For Ir (fcc), the pressure giving a Fermi velocity of 8.068 ×10⁵ m/s within 0.010 ×10⁵ m/s is sought by calculation (PBE, Elk). Before these calculations, each structure was relaxed with PBEsol. Runs can be set up at 0, 2.5, 5 and 7.5 GPa. Intermediate settings are not possible.

Run 1, at 0 GPa, gives 7.999 ×10⁵ m/s. The starting setting was the end of the available range, and its value was too low. The search can move in one direction only. Next: 5 GPa, giving 8.141 ×10⁵ m/s. Straight-line estimate: 2.4 GPa. Next run at the nearest available setting, 2.5 GPa. Result 8.071 ×10⁵ m/s. Search complete after three runs: 2.5 GPa, with 8.071 ×10⁵ m/s.